Among 14 crystals of space group P-6m2, one with a bulk modulus of 58 GPa is wanted. Results within 1 GPa count as a match. The bulk modulus comes from PBE+D3(BJ) calculations in VASP, done for one candidate after another.

For each candidate, the volume per atom is already known from earlier work. The table shows these values.

\begin{tabular}{lr}
\hline
candidate & volume per atom (Å³) \\
\hline
InBAsN & 18.3 \\
ReSnS4 & 19.6 \\
WMoTe2S2 & 20.5 \\
TaWSe2S2 & 19.3 \\
WMoSe2S2 & 18.5 \\
InS & 26.2 \\
InSe & 29.3 \\
WMoTe4 & 24.2 \\
Mo3SnS8 & 18.3 \\
TaNbW2Se8 & 20.6 \\
InTe & 35.2 \\
ZrWS4 & 19.3 \\
AlInTe2 & 32.6 \\
GaInTeSe & 29.7 \\
\hline
\end{tabular}

Among crystals of space group P-6m2, a larger volume per atom mostly goes with a lower bulk modulus. This is known from earlier results. It helps us choose the next candidate.

The first candidate is InTe. Its bulk modulus comes out as 23 GPa.

Since the value is too low, the search moves to a smaller volume per atom. The next candidate is TaNbW2Se8, with 20.6 Å³. It gives 55 GPa.

The last result is below the target. So I looked for a smaller volume per atom. ReSnS4 has a volume per atom of 19.6 Å³ and gives 53 GPa.

For ReSnS4, the value went further from the target. This does not fit the rule of thumb. The volume per atom alone does not decide the result. I continued the search. Since the value is too low, the search moves to a smaller volume per atom. The next candidate is InBAsN, with 18.3 Å³. It gives 62 GPa.

The last two results define a straight line. On this line, the target lies at a volume per atom of about 18.9 Å³. The next candidate is WMoSe2S2, with 18.5 Å³. It gives 61 GPa.

This result is too high. So the next candidate should have a larger volume per atom. I chose TaWSe2S2, with a volume per atom of 19.3 Å³. It gives 59 GPa.

This crystal meets the target. No further candidates need to be checked.